Selecting among crystals that contain caesium by minimum direct gap

This section searches 11 crystals that contain caesium for a minimum direct gap of 7.119 eV, with a tolerance of 0.200 eV. The calculations use PBEsol in the unnamed code and proceed candidate by candidate. Earlier calculations give the formation energy of every candidate. These values are collected in the following table.

```
candidate     structure  formation energy (eV/atom)
CsLiMoS4          F-43m                       -0.78
Cs2GePbI6         Fm-3m                       -1.10
CsCaBr3        P6_3/mmc                       -2.11
Cs4GeSnCl12        R-3m                       -1.56
Cs2SiF6           Fm-3m                       -3.22
Cs2Ba2Br3Cl3       Pmm2                       -2.23
Cs4TiGeCl12        R-3m                       -1.72
Cs2ZrF6           Fm-3m                       -3.41
CsCuMoS4          F-43m                       -0.56
CsNbWO6            Imma                       -2.49
Cs4P2S5              Cm                       -0.91
```

Among crystals that contain caesium, a higher formation energy has in earlier results mostly gone together with a smaller minimum direct gap. The search draws on this tendency.

For Cs2GePbI6, the first candidate, the calculation yields 0.747 eV.

The result falls short of the target. We therefore turn to Cs2ZrF6, whose formation energy of -3.41 eV/atom is lower. Its value is 7.247 eV.

With this result the target is met within the tolerance. This crystal is the answer, and the search took two runs.